## Searching crystals of space group R-3m that contain rhodium for a target net spin moment per atom

Which of these 9 crystals of space group R-3m that contain rhodium has a net spin moment per atom of 1.144 μB, give or take 0.040 μB? We go through them one by one, computing the net spin moment per atom with PBE in VASP 6.6.1.

To start with, this is the volume per atom of each candidate from earlier calculations:

| candidate | volume per atom (Å³) |
|---|---|
| Y4Fe3Rh6Si5 | 15.85 |
| Co3Rh | 11.95 |
| Co2NiRh | 11.97 |
| K6CrRhF12 | 17.74 |
| VFe2Rh | 12.11 |
| Fe2Rh8As3P2 | 14.80 |
| Co2RhIr | 12.86 |
| Co2PtRh | 13.25 |
| Ni2Cu3Rh3 | 12.88 |

We lean on earlier results for crystals of space group R-3m that contain rhodium here, which show that those with a larger volume per atom mostly have a smaller net spin moment per atom.

The first candidate is K6CrRhF12, with a net spin moment per atom of 0.150 μB.

We're below the target, so we pick Co2PtRh, whose volume per atom of 13.25 Å³ is smaller. That gives 1.168 μB.

So the search stops here, since this crystal is the one we were after, found after two runs.